For GeSe (Pnma) I look for the number of layers that brings the ionisation energy to 5.070 eV within 0.004 eV. The runs are PBE0@PBE calculations done in GPAW 26.7.0. The structures used here had been relaxed beforehand with rev-vdW-DF2, not with the method of the calculations themselves. Calculations can be done at 1, 2, 3 and 4 layers and at no other settings.

The run at 3 layers comes first and gives 5.151 eV. The value is above the target. A single run does not tell me the direction, so I try 4 layers next and get 5.160 eV. The direction was wrong. At 1 layer, on the opposite side, the result is 5.071 eV. This meets the target of 5.070 eV within the tolerance, so no further run is needed.